# The biaxial strain in the (001) plane that gives PtSi (Pnma) a chosen mean nearest-neighbour distance

This entry records a search for the biaxial strain in the (001) plane at which PtSi (Pnma) attains a mean nearest-neighbour distance of 2.415 Å to within 0.001 Å, using r2SCAN in VASP. Calculations for this entry are available only at -3.6, -2.4, -1.2 and 0 %.

Starting at 0 %, the calculation gives 2.418 Å.
So far the result is too high. It is known that stretching a crystal usually moves its atoms apart, so -2.4 % is the natural next step, and it gives 2.410 Å.
A straight line through the last two runs reaches the target at about -0.9 %. The nearest available setting is -1.2 %, which gives 2.415 Å.
This result lies within the tolerance, and the search ends.

For reference, every run mentioned so far appears below, in the sequence in which it was performed.

| strain (%) | mean nearest-neighbour distance (Å) |
|---|---|
| 0 | 2.418 |
| -2.4 | 2.410 |
| -1.2 | 2.415 |